Finding the pressure that gives Ge2C3 (R3m) the wanted lattice parameter a

For Ge2C3 (R3m), we search for the pressure that gives a lattice parameter a of 2.8707 Å, with a tolerance of 0.0030 Å. The calculations use rVV10 in the unnamed code. Runs can only be done at the following settings: 0, 2, 4, 6 and 8 GPa.

At 4 GPa, our first calculation gives 2.8963 Å.

A value that is too high has to be corrected, and because pressure usually shortens the lattice parameters, the correction means going to 8 GPa. That run gives 2.8714 Å.

That is close enough to 2.8707 Å, and the search ends after two runs.